## Finding a crystal with a set mean nearest-neighbour distance among crystals that contain arsenic

Which of 11 crystals that contain arsenic has a mean nearest-neighbour distance of 2.105 Å, within 0.030 Å? We calculate the mean nearest-neighbour distance one candidate at a time with r2SCAN+D3(BJ) in VASP. The mean atomic masses of all candidates are available beforehand and listed here:

| candidate | mean atomic mass (u) |
|---|---|
| Ga3As2P (Imm2) | 65.00 |
| Ca3Ag3AsP2 (P-6) | 64.52 |
| AlB3As4 (Pmm2) | 44.89 |
| AlB3As4 (C2/m) | 44.89 |
| AsF5 (P6_3/mmc) | 28.32 |
| AlInAs2 (P-4m2) | 72.91 |
| SbAs3Te4Se2 (Pm) | 101.49 |
| AlInSbAs (Pmm2) | 84.62 |
| Sb3As5Se12 (Pm) | 84.38 |
| Al2As3P4N3 (P3m1) | 37.05 |
| MgSiAs2 (I-42d) | 50.56 |

Among crystals that contain arsenic, a higher mean atomic mass has mostly gone with a larger mean nearest-neighbour distance in earlier results, and this guides which candidate we try.

First up is Ca3Ag3AsP2, which gives 2.753 Å.

The value is above the target. A lower mean atomic mass is therefore sought, and Al2As3P4N3 (37.05 u) is calculated next, giving 2.108 Å.

The value is within the tolerance, so the search ends with this crystal after two runs.